## Log: screening crystals that contain aluminium by density

I am searching 15 crystals that contain aluminium for a density of 1.256 g/cm³, within 0.100 g/cm³, calculating one candidate at a time with PBE in the unnamed plane-wave code.

I list the known mean atomic mass of every candidate here:

```json
[
  {"candidate": "AlIn", "structure": "P6/mmm", "mean atomic mass (u)": 71},
  {"candidate": "Sc3AlN4", "structure": "P4/mmm", "mean atomic mass (u)": 27},
  {"candidate": "Al3Sn2H3", "structure": "Pm-3m", "mean atomic mass (u)": 40},
  {"candidate": "Zr2AlN3", "structure": "I4/mmm", "mean atomic mass (u)": 42},
  {"candidate": "Al3C", "structure": "Fm-3m", "mean atomic mass (u)": 23},
  {"candidate": "Al2GaP2", "structure": "P4mm", "mean atomic mass (u)": 37},
  {"candidate": "Al8N5", "structure": "Cm", "mean atomic mass (u)": 22},
  {"candidate": "BaAl2B4", "structure": "P6/mmm", "mean atomic mass (u)": 34},
  {"candidate": "AlSi2N", "structure": "P3m1", "mean atomic mass (u)": 24},
  {"candidate": "AlH3", "structure": "Immm", "mean atomic mass (u)": 8},
  {"candidate": "Ga3AlAs4", "structure": "I-42m", "mean atomic mass (u)": 67},
  {"candidate": "TiAl3", "structure": "Fm-3m", "mean atomic mass (u)": 32},
  {"candidate": "ZrAl3B3N", "structure": "R3m", "mean atomic mass (u)": 27},
  {"candidate": "AlBO2", "structure": "P4/mmm", "mean atomic mass (u)": 17},
  {"candidate": "Al2Ga2TlB5Sb10", "structure": "P1", "mean atomic mass (u)": 83}
]
```

From what I have seen before for crystals that contain aluminium, the mean atomic mass and the density tend to rise together. I pick candidates on that basis. I started with Zr2AlN3 and got 6.231 g/cm³. The result is above the target, so I picked AlH3, with a lower mean atomic mass of 8 u. Result: 1.200 g/cm³. Good enough: this crystal meets the target, and it took two runs.